To see where the volume per atom of Lu8Te (P-62m) comes to 25.0 Å³ within 0.2 Å³, I varied the share of Lu replaced by Sc and calculated each case with SevenNet-0 in SevenNet 0.13.0. Runs are possible only at 0, 37.5, 62.5, 87.5 and 100 %.

The first calculation was at 37.5 %. It came out at 27.0 Å³. That is too high, and from one run I couldn't tell which way to go, so I tried 0 % next. It gave 28.8 Å³. Following a straight line through the last two results, I expected the target near 79 %. So I tried 87.5 %, the nearest setting, and got 25.0 Å³. So 87.5 % is the answer, with 25.0 Å³. I needed three runs to get there.